The question here concerns HfC (rock salt): what share of C replaced by N brings its density to 13.3 g/cm³, give or take 0.1 g/cm³? Calculations with r2SCAN, carried out in VASP 6.6.1, provide the answer. Runs can be made at 0, 25, 50, 75 and 100 %, but not at values in between or beyond these.

A first calculation at 25 % returns 13.0 g/cm³.

The value so far lies below the target. Since one run cannot show the direction to go, we try 50 % next and obtain 13.3 g/cm³.

This meets the target of 13.3 g/cm³ within the tolerance, and so the search is finished.